**Search for the biaxial strain in the (0001) plane that sets the minimum direct gap of ZrHf2Se3S3 (P3m1)**

Using r2SCANh in VASP 6.6.1, runs at several settings of the biaxial strain in the (0001) plane are made until the minimum direct gap of ZrHf2Se3S3 (P3m1) lies within 0.008 eV of 1.931 eV. The crystal structures were relaxed beforehand with r2SCAN+D3(BJ). The available settings are limited to -1.5, -0.75, 0, +0.75 and +1.5 %.

A first calculation at +1.5 % gives 1.962 eV. Settings on only one side remain after the first run, at an extreme setting, returned a value that is too high. Running 0 % next gives 1.891 eV.

A straight line through the two latest runs meets the target at roughly +0.85 %. The next run is therefore at +0.75 %, the nearest available setting, giving 1.932 eV. This meets the target of 1.931 eV within the tolerance, and no further runs are needed.